For Se (P3_121), the volume per atom is to be brought to 24.050 Å³, within 0.030 Å³, by varying the strain along [11-20] under uniaxial stress. Calculations with PBE+D3(BJ) in GPAW supply the values. Results can be obtained at -2, -1, 0, +1 and +2 %, but not at intermediate settings.

The search begins at 0 %, which gives 24.193 Å³. So far the result is too high. It is known that stretching a crystal usually gives it more volume. The search therefore moves to -1 %, which gives 24.061 Å³. The target is reached at -1 %, which gives 24.061 Å³.